This search looks for an effective hole mass of 0.525 mₑ, within 0.060 mₑ, among 11 crystals of space group Cm that contain oxygen. Each candidate is calculated in turn, using PBE in Quantum ESPRESSO. For each candidate, the band gap is known from earlier calculations. The table shows these values.

```
candidate,band gap (eV)
TiSiN2O,2.067
LiZrTiBiO6,3.056
MgZn3CdO5,0.762
ZrTi5N4O6,1.667
HfSiN2O,3.205
Zn4CdO5,0.340
ZrSiN2O,2.783
Zn5CdO6,0.451
Sc3Zn2InO8,2.261
La2LuAlO6,3.236
MgZn6O7,0.949
```

In earlier results for crystals of space group Cm that contain oxygen, the band gap and the effective hole mass mostly rise together. A larger band gap points to a larger effective hole mass. This guides the search.

1. The search begins with ZrTi5N4O6, which gives 0.881 mₑ.
2. The result is above the target. Next is MgZn3CdO5, whose band gap is smaller, at 0.762 eV. It gives 0.506 mₑ.

This crystal meets the target of 0.525 mₑ. The search ends here.